**Choice of biaxial strain in its plane for a required mean nearest-neighbour distance in WMoTe4 (single layer)**

This memo tracks a search on WMoTe4 (single layer). The biaxial strain in its plane is varied until the mean nearest-neighbour distance is 2.7319 Å within 0.0008 Å. All runs use r2SCAN in VASP. Runs are possible at -0.8, 0, +0.8 and +1.6 % only.

Start at 0 %. Result: 2.7268 Å. The last result was too low. The next step follows because stretching a crystal usually moves its atoms apart. It is +0.8 %, which gives 2.7322 Å. The target was 2.7319 Å. This result is within the tolerance, so the search stops. By interpolation, the setting for exactly 2.7319 Å is about +0.756 %.